### Maximum zone-centre phonon frequency without LO shift across crystals that contain lanthanum: progress toward a match

Our aim was to identify, among 10 crystals that contain lanthanum, a crystal with a maximum zone-centre phonon frequency without LO shift of 1104 cm⁻¹ to within 20 cm⁻¹. Each candidate's maximum zone-centre phonon frequency without LO shift was calculated in turn with PET-OMat-S in UPET. The mean nearest-neighbour distance of each candidate is known from earlier calculations and is listed in the table below.

| candidate | structure | mean nearest-neighbour distance (Å) |
|---|---|---|
| LaVN2 | P4/mmm | 2.34 |
| LaAl3Pd2 | P6/mmm | 2.75 |
| LaPt2SiGe | Pmm2 | 2.65 |
| La2TiBiO6 | Fm-3m | 2.19 |
| LaGa2Co | Cmcm | 2.62 |
| La2AlGaO6 | P4/mmm | 2.07 |
| La2CoSiO6 | P4/mmm | 1.99 |
| LaPb2BiO6 | R-3 | 2.27 |
| RbLi4La | P6/mmm | 3.31 |
| LaB2 | I4/mmm | 1.94 |

Within crystals that contain lanthanum, earlier results show the mean nearest-neighbour distance and the maximum zone-centre phonon frequency without LO shift moving in opposite directions for the most part, with a larger mean nearest-neighbour distance mostly meaning a lower maximum zone-centre phonon frequency without LO shift, and this informed the order of the search.

We began with LaAl3Pd2 and obtained a maximum zone-centre phonon frequency without LO shift of 383 cm⁻¹. Since the value lay below the target, the next candidate was La2CoSiO6, which has a smaller mean nearest-neighbour distance of 1.99 Å, and its calculation returned 828 cm⁻¹. That was lower than wanted, so the search continued with LaB2, which has a smaller mean nearest-neighbour distance at 1.94 Å. Its result was 1117 cm⁻¹. The search therefore stopped with this crystal as the one being looked for.